# Which biaxial strain in the (001) plane yields the wanted mean nearest-neighbour distance for Si3GeSn2C4 (R3m)

Task: find the biaxial strain in the (001) plane at which the mean nearest-neighbour distance of Si3GeSn2C4 (R3m) reaches 2.0360 Å, within 0.0010 Å. Calculations with SevenNet-l3i5 in SevenNet answer this. The available settings are 0, +1, +2 and +3 %, and nothing in between can be run.

At 0 %, the first result is 2.0130 Å.

So far the result is too low, and stretching a crystal usually moves its atoms apart. That points to +2 %, which gives 2.0294 Å.

From the last two runs, a linear estimate gives roughly +2.8 %. +3 % is the nearest setting on offer, and it yields 2.0367 Å.

Here the search ends, since the result is within the tolerance.